Question: at which biaxial strain in the (001) plane does the volume per atom of BN (zinc blende) reach 5.78 Å³, within 0.02 Å³? Calculations with PBEsol in VASP 6.6.1 are used to find out. Runs can be done only at -2, -1, 0, +1 and +2 %.

The first setting tried is 0 %, which gives 5.87 Å³.

So far the value is too high. Known from physics: stretching a crystal usually gives it more volume. Next run uses -1 % and gives 5.78 Å³.

Target reached, and the search ends after two runs.